The question is: what pressure brings the volume per atom of GaBPN (P3m1) to 12.30 Å³, to within 0.03 Å³? The calculations use LDA in CP2K. Runs can be done at 0, 0.5, 1, 1.5 and 2 GPa, and at no other setting.

We start at 0 GPa. The result is 12.86 Å³. The next run uses 0.5 GPa and gives 12.70 Å³. This choice follows from two facts: the value so far is too high, and pressure lowers the volume per atom. The last step went the right way but not far enough. The next run is further on, at 1 GPa. It gives 12.56 Å³. The linear estimate from the last two runs is about 1.93 GPa. At 2 GPa, the nearest available setting, the result is 12.32 Å³. The result meets the target of 12.30 Å³ within the tolerance. The search stops here.